# Setting the pressure to match a wanted mean nearest-neighbour distance for Li4ZnCd3As4 (P-43m)

This search looks for the pressure that brings the mean nearest-neighbour distance of Li4ZnCd3As4 (P-43m) to 2.618 Å within 0.004 Å, using MACE with MACE-MPA-0. The settings available for a run are 0, 2, 4 and 6 GPa, and nothing in between.

Running at 0 GPa first, we obtain 2.676 Å. Running 4 GPa next gives 2.618 Å. This setting was chosen because the value was too high and pressure usually brings the atoms closer together. The result falls within the tolerance, which completes the search.